Finding the thickness of a film with (11-20) faces at which Si6GeC (R3m) reaches a target mean nearest-neighbour distance

Target: a mean nearest-neighbour distance of 2.1710 Å (tolerance 0.0006 Å) for Si6GeC (R3m), to be reached by adjusting the thickness of a film with (11-20) faces. Method PBEsol, code unnamed. The available settings are 3.7, 5.5, 7.4 and 9.2 Å, and runs at any other setting are not possible.

The search begins at 5.5 Å, which gives 2.1662 Å. This is under the target. A second point is needed to see which way to move, so the next run is at 7.4 Å: 2.1695 Å. The last step went in the right direction but not far enough. The next run, at 9.2 Å, goes further and gives 2.1709 Å. That meets the target of 2.1710 Å. Search complete.